For RbH (rock salt), we look for the share of Rb replaced by K at which the volume per atom equals 26.1 Å³ within 0.2 Å³. Each run uses PBEsol in VASP 6.6.1. We can run the calculation only at 0, 25, 50, 75 and 100 %.

We start the search at 25 %, which gives 25.1 Å³. Too low a value and only one run leave the direction open. A second calculation at 50 % returns 24.1 Å³. The previous step moves away from the target. We therefore run at 0 %, on the opposite side, and obtain 26.0 Å³. The result is close enough to the target of 26.1 Å³, so no further run is needed.